Screening crystals of three elements for a given minimum direct gap

The minimum direct gap of 12 crystals of three elements is calculated one candidate after another with r2SCAN in VASP, until one is within 0.200 eV of 3.387 eV.

Each candidate is listed below with its known mean atomic mass.

| candidate | structure | mean atomic mass (u) |
|---|---|---|
| LuTlS2 | R-3m | 110.87 |
| KTcO4 | I4_1/a | 33.35 |
| HfSi3O8 | P-4m2 | 32.56 |
| WBi2O6 | Cmce | 77.53 |
| MgCd3S4 | Pm | 61.22 |
| SiPb2Se4 | P2_1/c | 108.34 |
| K2SnCl6 | P4/mnc | 45.51 |
| YGaO3 | R3c | 41.33 |
| MgSn2S3 | Immm | 59.65 |
| Al3GaO6 | R3 | 24.67 |
| MgGa2O4 | Imma | 32.54 |
| Nb8Ag2O21 | C2/m | 41.77 |

For crystals of three elements, earlier results indicate that the minimum direct gap is mostly smaller when the mean atomic mass is higher. This rule guided the next choice. Nb8Ag2O21 is calculated first. Its minimum direct gap is 2.035 eV. Because the result is too low, MgGa2O4 is calculated next, as its mean atomic mass of 32.54 u is lower. It gives 3.433 eV. MgGa2O4 meets the target with 3.433 eV.